This search looked for a crystal among 14 crystals that contain phosphorus whose shear modulus was 87 GPa to within 3 GPa. Each candidate was calculated separately with PET-OMAD-S in UPET. Values of volume per atom for each candidate, taken from earlier calculations, were as follows.

```
candidate	volume per atom (Å³)
NbRe2WP4 (Pmm2)	14.277
In5As2P3 (Cm)	26.492
Ta2AsP (Pc)	16.268
Al3InP4 (P-43m)	21.570
Al3GaSbAs2P (Pm)	23.588
Zn2Si2AsP3 (C2)	19.323
Al5SbAsP3 (Pm)	22.440
B3SbAsP (Cm)	14.096
K2Mg2SbP (Imma)	28.098
Zn3CdP8 (C222)	18.899
AlGa2In3P6 (P31m)	22.779
Sc5PN4 (C2/m)	12.495
Hf2Si2PI (P4mm)	19.550
InP (wurtzite)	25.423
```

The choice was guided by earlier results for crystals that contain phosphorus: in most of them, a larger volume per atom came with a lower shear modulus.

1. The first candidate was AlGa2In3P6, with a shear modulus of 34 GPa.
2. The result was below the target, so the next candidate had a smaller volume per atom. This was NbRe2WP4 (14.277 Å³), which gave 88 GPa.

Its result lay close enough to the target of 87 GPa, so this was the crystal that was looked for.